Which biaxial strain in the (0001) plane brings the mean nearest-neighbour distance of SiGe2Pb (P3m1) to 2.5622 Å, within 0.0009 Å? Calculations with PBE in Quantum ESPRESSO 7.5 can answer this. No settings other than -1.6, -0.8, 0, +0.8 and +1.6 % can be used for the runs.

At 0 %, the calculation gives 2.5515 Å. At this point the result is too low. It is known that stretching a crystal usually moves its atoms apart, so the search moves to +0.8 %. This gives 2.5564 Å. Linearly, the target would be reached at about +1.75 %. The nearest setting available is +1.6 %, and it yields 2.5616 Å. That is close enough to the target of 2.5622 Å, and the search concludes after three runs.